### Searching crystals of space group Cm for a given band gap

In this exercise I search 9 crystals of space group Cm for a band gap of 0.5 eV, within 0.1 eV, calculating one candidate at a time with PBE+D3 in CP2K 2026.2. Here is the formation energy of each candidate, as known from previous calculations.

\begin{tabular}{lr}
\hline
candidate & formation energy (eV/atom) \\
\hline
Al4Sb3P & -0.2294 \\
AlGa3O6 & -2.1611 \\
Ga4In2As3N3 & -0.1373 \\
Ba3SrHg2Bi4 & -0.7087 \\
Bi3SbTe3Se2S & -0.2611 \\
BiSb3Te6 & -0.1689 \\
AlGa2InO6 & -1.9655 \\
Zn3CdHg2O6 & -0.9281 \\
Al4SbAs2P & -0.3983 \\
\hline
\end{tabular}

For crystals of space group Cm, a higher formation energy has mostly gone with a smaller band gap in earlier results, and this guides my choice.

I begin the search with Al4Sb3P and obtain 0.7 eV.

The result is above the target. I therefore choose Ga4In2As3N3, with a higher formation energy of -0.1373 eV/atom, and get 0.0 eV.

Too low. The next candidate should have a lower formation energy, so I pick BiSb3Te6 (-0.1689 eV/atom), which gives 0.0 eV.

After three runs, I have not found the crystal I am looking for. The results so far and the rule that guided the search put its formation energy between -0.2294 eV/atom and -0.1689 eV/atom, but none of the candidates I have not yet tried falls in that range. The closest result was for Al4Sb3P, at 0.7 eV.